Problem: at which biaxial strain in the (001) plane does the density of Y3BePS4 (P-43m) reach 3.584 g/cm³, to within 0.009 g/cm³? We answer this with PBE calculations in VASP 6.6.1. Keep in mind that calculations are available only at -4.5, -3, -1.5 and 0 %, so the answer has to be one of these settings.

The first run, at 0 %, gives 3.564 g/cm³. So far the result is too low. Recall that stretching a crystal usually lowers its density. Following that, we try -3 % next and obtain 3.657 g/cm³. The results at -3 % and 0 % lie on either side of the target. A run at -1.5 %, between the two, gives 3.611 g/cm³. We have run out of settings. The results for -1.5 % and 0 %, two neighbours in the list, bracket the target of 3.584 g/cm³, but each misses it by more than the tolerance allows. The nearer one is 0 % with 3.564 g/cm³. Linear interpolation between the two suggests a value of about -0.6 % would hit the target.